For CsI (CsCl type), runs with PET-OMAD-S in UPET were used to locate the share of Cs replaced by Rb that gives an entropy at 298 K of 61.5 J/(K·mol of atoms) ± 0.1 J/(K·mol of atoms). The search is restricted to the computed settings, namely 0, 33.3, 66.7 and 100 %.

Starting at 33.3 %, the value obtained is 61.1 J/(K·mol of atoms). The value is too low, and a single point does not indicate the direction of change. A second run at 66.7 % gives 60.3 J/(K·mol of atoms).

The last step went the wrong way. A run on the other side, at 0 %, gives 61.5 J/(K·mol of atoms). This value lies within the tolerance of the target, and the search stops after three runs.

The table below summarises the runs described above, listed in the sequence in which they were made.

| share replaced (%) | entropy at 298 K (J/(K·mol of atoms)) |
|---|---|
| 33.3 | 61.1 |
| 66.7 | 60.3 |
| 0 | 61.5 |